Searching crystals that contain aluminium for a given bulk modulus

The search covers 10 crystals that contain aluminium and seeks a bulk modulus of 39 GPa, within 5 GPa. Each step is one PET-OMat-S calculation in UPET. Table: mean nearest-neighbour distance for each candidate, from earlier calculations.

| candidate | mean nearest-neighbour distance (Å) |
|---|---|
| Al5InP6 (P3m1) | 2.3988 |
| AlInAu2O4 (R-3m) | 2.0715 |
| Al5Co2Ni3 (Cmmm) | 2.4773 |
| AlGa2AsP2 (P3m1) | 2.3969 |
| AlInCo4B4 (Cmmm) | 2.0265 |
| Al5As3P2 (R3m) | 2.4261 |
| Al2Ga2Sb3As (Cm) | 2.5906 |
| AlIn3SbAsP2 (Pmm2) | 2.5518 |
| AlGa3SbAsP2 (Pm) | 2.4331 |
| AlInTe3 (P6_3/mmc) | 2.8200 |

In earlier results for crystals that contain aluminium, mean nearest-neighbour distances and bulk moduli mostly move in opposite directions. A larger mean nearest-neighbour distance thus suggests a lower bulk modulus.

First candidate: Al5InP6, with 77 GPa. The result is above the target. A larger mean nearest-neighbour distance is needed, so AlIn3SbAsP2 (2.5518 Å) comes next and gives 53 GPa. A straight line through the last two results puts the target at a mean nearest-neighbour distance of about 2.6410 Å. Of those left, Al2Ga2Sb3As (2.5906 Å) is nearest and gives 50 GPa. To lower the result, the next crystal has a larger mean nearest-neighbour distance: AlInTe3, 2.8200 Å, giving 40 GPa. This crystal meets the target 39 GPa, and the search ends.